For ScAl3N4 (Cm), the mean nearest-neighbour distance depends on the biaxial strain in the (100) plane. The aim is to find the setting that gives 1.9135 Å within a tolerance of 0.0008 Å, and PBE calculations in VASP 6.6.1 are used for this. Only a limited set of settings is available for the calculations, namely -1, 0, +1 and +2 %.

At 0 %, the calculation yields 1.9202 Å. The next setting is fixed by the observation that stretching a crystal usually moves its atoms apart. As the present value is too high, the run is made at -1 %. It gives 1.9138 Å. Since this lies within the tolerance, no further run is needed.